The aim is to find, among 16 crystals that contain nickel, one whose elastic constant C44 equals 26.9 GPa within 5.0 GPa. Candidates are calculated one at a time with MACE-MPA-0, using MACE 0.3.16.

For each candidate, the volume per atom from earlier calculations is given below.

\begin{tabular}{lr}
\hline
candidate & volume per atom (Å³) \\
\hline
HfNbNi6 (P-6m2) & 12.67 \\
Co2Ni9Pt (P4/mmm) & 11.40 \\
NiMo6Se8 (R-3) & 20.28 \\
ScNiAu2O4 (P-3m1) & 13.20 \\
AlCoNi (half-Heusler) & 13.88 \\
TiNi3 (Cu3Au type) & 11.76 \\
Fe3Co3Ni4 (P4mm) & 11.25 \\
FeNi5PdRe (P4/mmm) & 12.19 \\
MnFeNi6 (Fm-3m) & 11.27 \\
MnNiAuGe (F-43m) & 15.00 \\
CoNi3Ag4 (R3m) & 14.57 \\
ScNiSb (half-Heusler) & 19.00 \\
NiPdRuSi6 (P3m1) & 15.04 \\
Co3Ni3PtW (P-4m2) & 12.00 \\
Co2NiSn (F-43m) & 13.12 \\
AlIn5Ni3 (P3m1) & 19.46 \\
\hline
\end{tabular}

For crystals that contain nickel, earlier results indicate that the elastic constant C44 is mostly lower where the volume per atom is larger. This trend guides the search.

1. CoNi3Ag4 is calculated first and gives an elastic constant C44 of 35.8 GPa.
2. This is above the target, so a crystal with a larger volume per atom is next: NiPdRuSi6, with 15.04 Å³. It gives 28.7 GPa.

It is the crystal that was looked for, and the search ends here.